The aim here is to find the strain along [100] under uniaxial stress at which the minimum direct gap of Mg3Te2Se (Imm2) comes to 3.11 eV, within 0.01 eV. Each step is an HSE06+D3(BJ) calculation run in VASP 6.6.1. We take the structures as relaxed with PBEsol, a separate method from the one behind the tabulated values. Calculations are available only at -1.5, 0, +1.5 and +3 %, so the answer has to be one of these settings.

A first calculation at +3 % yields 3.13 eV. Starting from the end of the range gave a value that was too high. That leaves settings on one side only. With 0 % the result is 3.06 eV.

A linear estimate based on the last two results gives about +2.1 %. The closest setting available is +1.5 %, and there the result is 3.11 eV. This lies within the tolerance, so 3.11 eV counts as reached after three runs in total.

The following table summarises each run in turn, from first to last.

```
strain (%)  minimum direct gap (eV)
3                              3.13
0                              3.06
1.5                            3.11
```